## Finding a crystal with a target minimum direct gap among crystals that contain silicon

Here we search among 11 crystals that contain silicon for a crystal with a minimum direct gap of 2.76 eV, give or take 0.20 eV. Each candidate is calculated separately with optB86b-vdW in VASP. The structures used here were not relaxed with the same method but had been relaxed beforehand with PBE. The table below gives the mean atomic mass of each candidate, a value we already know before the search begins.

```
candidate        mean atomic mass (u)
Si3CO8 (C2/m)                   18.69
Si5GeSn2 (Pm)                   56.31
ZrSiC2 (Cm)                     35.83
Si2GeN4 (Imma)                  26.40
HfZn2SiO6 (R3)                  43.33
Ge2SiN4 (Cc)                    32.77
HfSi3O8 (P-4)                   32.56
SiC (P6_3mc)                    20.05
Si3GeO8 (P-4)                   23.74
Ge2SiN4 (I-42d)                 32.77
SnSiO4 (P2_1)                   35.13
```

Earlier results for crystals that contain silicon show that those with a higher mean atomic mass mostly have a smaller minimum direct gap, and we can use this to guide our choice.

1. We begin with Si3GeO8, whose minimum direct gap comes out as 5.05 eV.
2. Since the result is too high, the next candidate should have a higher mean atomic mass. ZrSiC2, at 35.83 u, gives 0.35 eV.
3. Estimate by straight line: mean atomic mass ≈ 29.63 u. Next HfSi3O8 (32.56 u): 4.78 eV.
4. A linear estimate from the last two results gives a mean atomic mass of about 34.05 u. The closest remaining candidate is SnSiO4, at 35.13 u. The result is 2.57 eV.

So this is the crystal we were looking for, with a result close enough to 2.76 eV. The search took four runs.